### Biaxial strain in the (001) plane and the Fermi velocity of La2ZnAu (P4/mmm)

This search determines the biaxial strain in the (001) plane that brings the Fermi velocity of La2ZnAu (P4/mmm) to 3.44 ×10⁵ m/s (tolerance 0.01 ×10⁵ m/s). Each run is a PBE calculation in PySCF 2.15.1. Runs are available only at 0, +0.8, +1.6 and +2.4 %.

A first calculation at 0 % yields 3.30 ×10⁵ m/s. A run at one limit of the range gave a value that is too low. The search can only move inward from there. Next comes +1.6 %, with a result of 3.37 ×10⁵ m/s. The last step went the right way but not far enough, so the next run is at +2.4 %. It gives 3.44 ×10⁵ m/s. The search is complete after three runs, since this value is within the tolerance.